Finding the strain along [0001] under uniaxial stress that gives V2GaN (P6_3/mmc) a chosen uniaxial stress

Using CHGNet 0.3.0 in the chgnet package, we search for the strain along [0001] under uniaxial stress at which the uniaxial stress of V2GaN (P6_3/mmc) equals -1.338 GPa, give or take 0.060 GPa. Calculations are available only at -2, -1, +1 and +2 %, so the answer has to be one of these settings.

The search opens with a run at -2 %, which gives -1.474 GPa. The value so far is too low. Since more stretching needs more tensile stress, the next setting to try is -1 %, which gives -1.325 GPa. Since this is within the tolerance of the target value, the search is complete after two runs. If we interpolate between the runs, we find that precisely -1.338 GPa corresponds to about -1.09 %.